From 13 crystals that contain germanium, a crystal with a transverse speed of sound of 4.4 km/s, within 0.1 km/s, was sought. Each candidate was calculated individually with PET-MAD-S 1.6 in UPET 0.3.1.

For each candidate, the volume per atom was already available from earlier calculations and is listed here.

| candidate | structure | volume per atom (Å³) |
|---|---|---|
| NbGe2 | I4/mmm | 16.212 |
| LaSiGe | I-4m2 | 22.438 |
| Si6GeSn | R3m | 22.085 |
| Ge9C | Cm | 20.279 |
| SiGe | R3 | 19.419 |
| SiGeSn6 | P-4m2 | 31.752 |
| Si2Ge4SnPb | Pm | 25.710 |
| Si2Ge3Sn | Cmc2_1 | 23.527 |
| VGe2B | P3m1 | 15.149 |
| Ta2Mo2Si7Ge | P4mm | 13.946 |
| BeGeTeC | I2_12_12_1 | 16.762 |
| Zr4Si3Ge5 | Cm | 17.786 |
| Zr4Si7Ge | Cm | 16.959 |

Earlier results for crystals that contain germanium had shown a tendency for those with a larger volume per atom to have a lower transverse speed of sound, and the search made use of this.

The search began with BeGeTeC, which gave 3.1 km/s. The result was too low, so a crystal with a smaller volume per atom was chosen next: Ta2Mo2Si7Ge, with a volume per atom of 13.946 Å³. It gave 4.4 km/s. With this result, the crystal that was looked for had been found.